This section finds the pressure giving InP (Pm-3n) a band gap of 0.34 eV, within 0.05 eV, using PBE calculations in the unnamed code. Calculations are available only at -2, -1, 0, 0.3, 0.7, 1.5, 3, 5, 7.5 and 10 GPa.

The search starts at 0 GPa, which gives 0.50 eV. The value is above the target, and the direction of change is not yet known. A second run at 5 GPa gives 0.98 eV. The last two runs, joined by a straight line, give an estimate of -1.67 GPa. At -2 GPa, the nearest setting available, the result is 0.22 eV. A linear estimate based on the last two runs gives -0.89 GPa. The closest available setting is -1 GPa. It yields 0.37 eV. That lies within the tolerance, so no further runs are made.